The question here is which of 9 crystals of four elements has a volume per atom of 16.54 Å³, within 0.60 Å³. The volume per atom was calculated with PBEsol in VASP, for one candidate at a time. The following table gives the known mean atomic mass of each candidate.

| candidate | mean atomic mass (u) |
|---|---|
| Ga2In2Bi3Sb (Pm) | 140 |
| SnPb2TeS2 (C2/c) | 121 |
| K2HgSnTe4 (I-42m) | 113 |
| In2Au2Se3O3 (C2) | 91 |
| Li2ZnSnS4 (I-42m) | 41 |
| Al4Ga3As6N (R3m) | 56 |
| La2CrFeO6 (R-3) | 48 |
| Sr2ZrHfO6 (P4/mcc) | 54 |
| AlFe2SbO6 (R3) | 36 |

Earlier results for crystals of four elements show that those with a higher mean atomic mass mostly have a larger volume per atom. We use this to guide the choice of candidates.

A first calculation for Al4Ga3As6N gives 20.99 Å³. The value lies above the target. A crystal with a lower mean atomic mass is therefore next: AlFe2SbO6, whose mean atomic mass is 36 u. It gives 10.51 Å³. The linear estimate based on the last two results is a mean atomic mass of about 48 u. We therefore calculated La2CrFeO6, whose mean atomic mass of 48 u is the closest among those left, and obtained 11.59 Å³. Too low a value calls for a higher mean atomic mass. The next candidate is Sr2ZrHfO6, at 54 u, and it gives 13.59 Å³. After four runs, the search was stopped without a match. Read together with the selection rule, the computed values point to a mean atomic mass between 54 u and 56 u, but none of the remaining candidates lies in that range. Of all results, that of Sr2ZrHfO6 came closest, at 13.59 Å³.